A survey of crystals of three elements for a chosen refractive index

Our goal is a refractive index of 1.98, within 0.05, and the candidates are 17 crystals of three elements. Each is calculated separately with PBE using the unnamed plane-wave code. The table below lists, for each candidate, the band gap obtained in earlier calculations.

| candidate | structure | band gap (eV) |
|---|---|---|
| Si2GeN4 | P2_1/m | 3.5 |
| ScInN2 | Fd-3m | 1.6 |
| Sc2AlN3 | R3 | 1.8 |
| TlPbI3 | Cmcm | 2.2 |
| Li3SI | R3 | 3.5 |
| CuScO2 | P6_3/mmc | 2.4 |
| Zr3Si3N8 | Imm2 | 1.0 |
| AlCuS2 | I-42d | 1.6 |
| GaCuO2 | P6_3/mmc | 0.8 |
| Mg2ZnO3 | P-3m1 | 2.9 |
| Na2CO3 | C2/m | 3.8 |
| Sc4AlN5 | C2/m | 0.3 |
| AlAgO2 | R-3m | 0.8 |
| AlGa4N5 | I-4m2 | 1.9 |
| ZrP2S6 | P4_2/m | 1.5 |
| Na3SbS4 | I-43m | 1.9 |
| Na2SnCl6 | Fm-3m | 2.3 |

For crystals of three elements, earlier results suggest that the band gap and the refractive index tend to move in opposite directions: a larger band gap mostly comes with a lower refractive index. This guides the choice of candidates. The first candidate is Sc2AlN3, and its refractive index comes out as 2.55. That result is too high, so a crystal with a larger band gap comes next: Mg2ZnO3, whose band gap is 2.9 eV. It gives 1.95. For Mg2ZnO3 we obtain 1.95, close enough to 1.98, so the search is complete after two runs.